### Screening crystals of space group P4/mmm by effective electron mass

Among 11 crystals of space group P4/mmm, find one with an effective electron mass of 0.276 mₑ to within 0.010 mₑ. Each candidate needs its own PBE calculation in Quantum ESPRESSO. Below is the band gap for each candidate. These values come from earlier calculations.

| candidate | band gap (eV) |
|---|---|
| YBi2ClO4 | 1.4 |
| KLaSn2O6 | 1.2 |
| CsTlIBr | 2.8 |
| Ba2SrHf3O9 | 3.7 |
| Y2ScAlO6 | 2.4 |
| NaLaSn2O6 | 1.3 |
| Ba3HfTi2O9 | 1.8 |
| LiCuCl2 | 0.5 |
| BaSrHf2O6 | 3.7 |
| ScAlN2 | 0.8 |
| Ba2CaHf3O9 | 3.7 |

We use a rule from earlier results for crystals of space group P4/mmm. A larger band gap usually comes with a larger effective electron mass. This guides the choice. NaLaSn2O6 comes first. Its effective electron mass is 0.203 mₑ. Too low. The next candidate should have a larger band gap. We take Ba3HfTi2O9 (1.8 eV), which gives 0.678 mₑ. Drawing a straight line through the last two results suggests a band gap of about 1.4 eV. Next is YBi2ClO4, which comes nearest with 1.4 eV. It returns 0.275 mₑ. That matches 0.276 mₑ. The search ends after three runs.